Finding a crystal with a given band gap among crystals that contain rubidium

Which crystal has a band gap of 1.644 eV, within 0.300 eV? There are 14 crystals that contain rubidium to choose from. We calculate the band gap for one at a time, with HSE06 in VASP 6.6.1. Before these calculations, the structures had been relaxed with r2SCAN. The mean atomic mass is known in advance for each crystal. Here are the values.

| candidate | structure | mean atomic mass (u) |
|---|---|---|
| RbCr5S8 | C2/m | 42.99 |
| CsRbAgAsCl6 | F-43m | 61.39 |
| Rb2PdF6 | Fm-3m | 43.48 |
| Rb2CdSeSO6 | R-3m | 44.58 |
| Rb2PbSeSO6 | R-3m | 53.20 |
| Rb2Te | antifluorite | 99.51 |
| RbV2BiO6 | I-42m | 49.23 |
| CsRb2ScF6 | I4/m | 46.28 |
| RbMgCl3 | P6_3/mmc | 43.22 |
| RbAlC2O6 | R-3 | 23.25 |
| Rb2ZnSeSO6 | R-3m | 40.30 |
| Rb2Mg2SbP | P4mm | 62.05 |
| Rb2ScTlCl6 | P4/mmm | 63.30 |
| RbVBr3 | P6_3/mmc | 75.22 |

To choose, we look at earlier results for crystals that contain rubidium. There, a smaller band gap mostly goes with a higher mean atomic mass.

1. Start with Rb2CdSeSO6. Its band gap is 4.999 eV.
2. This is too high. So we pick a crystal with a higher mean atomic mass: Rb2ScTlCl6, with 63.30 u. It gives 0.000 eV.
3. Fit a straight line to the last two results. The target then lies at a mean atomic mass of roughly 57.14 u. So we take Rb2PbSeSO6, whose mean atomic mass is 53.20 u. It gives 4.529 eV.
4. A straight line through the last two results puts the target at a mean atomic mass of about 59.63 u. Of the crystals left, CsRbAgAsCl6 comes nearest, with 61.39 u. It gives 2.081 eV.
5. By a linear estimate, the target needs a mean atomic mass of about 62.85 u. The nearest crystal left is Rb2Mg2SbP, with 62.05 u. Its value is 1.713 eV.

The search ends here, since this crystal is the one we looked for.